A search of crystals of space group R3m that contain nitrogen for a chosen bulk modulus

The question is which of 9 crystals of space group R3m that contain nitrogen has a bulk modulus of 98 GPa, within 3 GPa. The bulk modulus is calculated with PBEsol in the unnamed plane-wave code, one candidate at a time.

For each candidate the formation energy is already known from earlier calculations, and these values are collected in the following table.

```
candidate   formation energy (eV/atom)
Sc2GaIn2N5                     -0.7580
Y2ScAlN4                       -1.6220
Sc2AlIn2N5                     -0.9373
AlGa3InN5                      -0.5779
AlGa4P2N3                      -0.4191
Y2ScInN4                       -1.3613
Y2ScGaN4                       -1.3922
InBSbN                          0.0897
InBPN                          -0.2119
```

Within crystals of space group R3m that contain nitrogen, previous results suggest that a higher formation energy usually comes with a lower bulk modulus, so the formation energy serves as a guide.

Starting with Sc2AlIn2N5, the calculation gives 205 GPa.

That is too high, so a crystal with a higher formation energy is chosen next: InBPN, whose formation energy is -0.2119 eV/atom. It gives 136 GPa.

The value is too high, which points to a higher formation energy. The next choice, InBSbN at 0.0897 eV/atom, yields 96 GPa.

This result lies within the tolerance, and the crystal is the one sought.